**Which of the crystals of four elements has the wanted shear modulus**

I want to find, among 13 crystals of four elements, one with a shear modulus of 76.67 GPa within 3.00 GPa. Each candidate is calculated separately with LDA in SIESTA. Earlier calculations give the formation energy of each candidate, as listed below.

```
candidate    structure  formation energy (eV/atom)
BaNiAgP2         I-4m2                     -0.5423
SiGeSn2O8        I-4m2                     -2.0638
AlAgHg2Te4       I-42m                     -0.1936
Sr2CaMoO6        Fm-3m                     -3.1327
Al2GaSb2As        P3m1                     -0.2176
InCdAsTe           R3m                     -0.2137
MgCdHgSe3         P3m1                     -0.6655
Zn2AlAgS4        I-42m                     -0.8581
Zr4CoIr3Sb4      P-43m                     -0.8659
Ba2ZrSnO6       P4/mmm                     -3.2386
Ba2CaMoO6        Fm-3m                     -3.2215
Ca4SbPO           I4mm                     -1.9052
AlB2PN2             Cm                     -0.7581
```

In earlier results for crystals of four elements, the shear modulus is mostly lower when the formation energy is higher. This tells me which candidate to try.

The first candidate is AlAgHg2Te4. Its shear modulus is 15.82 GPa. Since that falls short, I pick Ba2CaMoO6, with the lower formation energy of -3.2215 eV/atom. Its result is 77.19 GPa. This is the crystal I was looking for, found after two runs.